The aim is to determine the pressure for which SrLi2SiO4 (P3_121) attains a mean nearest-neighbour distance of 1.77 Å, within a tolerance of 0.01 Å. The calculations are carried out in LAMMPS 22 Jul 2025 with rigid-ion Morse. Calculations are available only at the following settings: 0, 5, 10 and 15 GPa.

The first run, at 0 GPa, gives 1.82 Å. So far the result is too high. It is known that pressure usually brings the atoms closer together. The search therefore moves to 10 GPa, which yields 1.79 Å.

A straight line through the last two runs reaches the target at about 16.7 GPa. The nearest available setting is 15 GPa, which gives 1.77 Å. This value meets the target of 1.77 Å within the tolerance, which concludes the search.